# Looking for the share of Ti replaced by Si that gives TiO2 (I4_1/amd) the wanted mean nearest-neighbour distance

Task: tune the share of Ti replaced by Si until TiO2 (I4_1/amd) has a mean nearest-neighbour distance of 1.782 Å, within 0.009 Å. All runs are PW91 in SIESTA 5.4.2. The available settings are limited to 0, 25, 50, 75 and 100 %, and the answer must be sought among these.

Run 1 at 25 % gives 1.866 Å. Above target. A second run at 75 % should show the direction. It gives 1.809 Å.

Drawing a straight line through the last two points puts the target near 99 %. So next is 100 %: 1.777 Å. That matches 1.782 Å within the tolerance. Search finished.